## Screening crystals of space group Cm by mean nearest-neighbour distance

We looked for a crystal among 12 crystals of space group Cm whose mean nearest-neighbour distance is 1.723 Å, within 0.040 Å, calculating one candidate at a time using PBEsol in VASP 6.6.1.

We already know the mean atomic mass for all candidates, as shown below.

```
candidate	mean atomic mass (u)
Al3Ga3As5P	58.0
Zn3Cd4Te6Se	106.5
In8AsP7	75.6
AlSbAsP	63.7
Ti4Al3Mo	46.0
LuScC3N6	30.9
AlGa2InAsP3	56.1
Ga4InSb2As3	86.2
Ti4SN4O	29.6
TaNb3N4	64.5
Sb6C5O5	54.4
GaB5As3N3	32.5
```

Within crystals of space group Cm, the mean atomic mass and the mean nearest-neighbour distance have mostly risen together in earlier results: a higher mean atomic mass, a larger mean nearest-neighbour distance. That helps decide where to look.

A first calculation for Sb6C5O5 yields a mean nearest-neighbour distance of 1.996 Å.

Too high, so we looked for a lower mean atomic mass. The choice is LuScC3N6, whose mean atomic mass is 30.9 u, and the result is 1.408 Å.

A linear estimate from the last two results points to a mean atomic mass near 43.5 u. The closest remaining candidate is Ti4Al3Mo, at 46.0 u, which yields 2.700 Å.

Drawing a straight line through the two most recent results gives a mean atomic mass of roughly 34.6 u. Among those left, GaB5As3N3 (32.5 u) is nearest, and its result is 1.727 Å.

The search is finished: this is the crystal that was sought, found after four runs.